Goal: a net spin moment per atom of 1.548 μB, within 0.040 μB, among 14 films with (11-20) faces that contain copper. One candidate per run, calculated with PBEsol in the unnamed code. The following densities of states near the Fermi level come from earlier calculations on the candidates.

```json
[
  {"candidate": "CoCuAg(11-20)", "crystal structure": "P3m1", "film": "6.6 Å", "DOS within 0.2 eV of the Fermi level (states/eV per atom)": 0.9},
  {"candidate": "MgZnCuO3(11-20)", "crystal structure": "P3m1", "film": "9.6 Å", "DOS within 0.2 eV of the Fermi level (states/eV per atom)": 0.5},
  {"candidate": "CoCu(11-20)", "crystal structure": "WC type", "film": "3.7 Å", "DOS within 0.2 eV of the Fermi level (states/eV per atom)": 1.0},
  {"candidate": "La2CoCuO6(11-20)", "crystal structure": "R-3", "film": "5.5 Å", "DOS within 0.2 eV of the Fermi level (states/eV per atom)": 0.4},
  {"candidate": "Ti3Al3Cu3Ir(11-20)", "crystal structure": "–", "film": "8 Å, Ti at the surface", "DOS within 0.2 eV of the Fermi level (states/eV per atom)": 0.9},
  {"candidate": "CoNiCu(11-20)", "crystal structure": "P3m1", "film": "4.9 Å", "DOS within 0.2 eV of the Fermi level (states/eV per atom)": 1.1},
  {"candidate": "CoCu2Ag(11-20)", "crystal structure": "P-6m2", "film": "6.5 Å", "DOS within 0.2 eV of the Fermi level (states/eV per atom)": 0.7},
  {"candidate": "Al3Co3Cu3Ir(11-20)", "crystal structure": "–", "film": "8 Å, Co at the surface", "DOS within 0.2 eV of the Fermi level (states/eV per atom)": 0.7},
  {"candidate": "FeNiCu(11-20)", "crystal structure": "P3m1", "film": "3.7 Å", "DOS within 0.2 eV of the Fermi level (states/eV per atom)": 0.8},
  {"candidate": "CoCu2Ru(11-20)", "crystal structure": "P3m1", "film": "3.9 Å", "DOS within 0.2 eV of the Fermi level (states/eV per atom)": 1.1},
  {"candidate": "CoCu3(11-20)", "crystal structure": "R-3m", "film": "7.5 Å", "DOS within 0.2 eV of the Fermi level (states/eV per atom)": 0.7},
  {"candidate": "CoNiCu4(11-20)", "crystal structure": "R-3m", "film": "5.7 Å", "DOS within 0.2 eV of the Fermi level (states/eV per atom)": 1.1},
  {"candidate": "TaCo2Cu(11-20)", "crystal structure": "P3m1", "film": "8.0 Å", "DOS within 0.2 eV of the Fermi level (states/eV per atom)": 1.2},
  {"candidate": "Co6Cu(11-20)", "crystal structure": "R-3m", "film": "3.7 Å", "DOS within 0.2 eV of the Fermi level (states/eV per atom)": 1.3}
]
```

Within films with (11-20) faces that contain copper, candidates with a higher density of states near the Fermi level have mostly shown a larger net spin moment per atom in earlier results, which directs the selection.

CoNiCu(11-20) comes first and gives 0.816 μB.

Since the value is too low, the next candidate is Co6Cu(11-20), whose density of states near the Fermi level is higher (1.3 states/eV per atom). Result: 1.539 μB.

This is the crystal being looked for. The search ends after two runs.